This search covers 12 crystals of space group I-42m, and the aim is a density of 5.5 g/cm³ within 0.1 g/cm³. Candidates are calculated one by one with PET-OMat-S+D3(BJ) in UPET 0.3.1.

Already known for all candidates, the mean atomic mass is listed below.

```
candidate	mean atomic mass (u)
CdAu2SnS4	94.16
B4Sb2AsP	49.08
CdCu2SnS4	60.81
Mg2SiSnN4	31.43
CdCu2GeTe4	102.82
Al4Sb2AsP	57.17
Ga4Sb2AsP	78.54
Cd4TeSeS2	90.04
Cu2HgSiTe4	108.27
Cu2ZnSnS4	54.93
YAlIn2N4	50.19
MgCu2GeTe4	91.80
```

In earlier results for crystals of space group I-42m, the density is mostly higher where the mean atomic mass is higher. This is used to choose the next candidate.

Starting with Ga4Sb2AsP, the calculation gives 5.2 g/cm³. Since the result is below the target, the next candidate has a higher mean atomic mass. The choice is Cd4TeSeS2 (90.04 u), which gives 5.3 g/cm³. With the result too low, CdAu2SnS4 is chosen for its higher mean atomic mass of 94.16 u. It yields 6.5 g/cm³. This is too high, so a crystal with a lower mean atomic mass is next: MgCu2GeTe4, with 91.80 u. It gives 5.5 g/cm³. Here the search stops, since this crystal meets the target within the tolerance.